Here the task is to find which pressure gives Al2O3 (R-3c) a c-axis lattice thermal conductivity at 300 K of 39.18 W/(m K), within 0.40 W/(m K), and PBEsol calculations in GPAW do the work. What we have to work with is a fixed set of settings, namely 0, 2, 4 and 6 GPa.

First we try 0 GPa. That gives 36.69 W/(m K). An extreme setting was tried first, and its value is too low. The search therefore moves to the remaining side, starting with 2 GPa, which yields 39.35 W/(m K). That is close enough, and with two runs made the search is finished.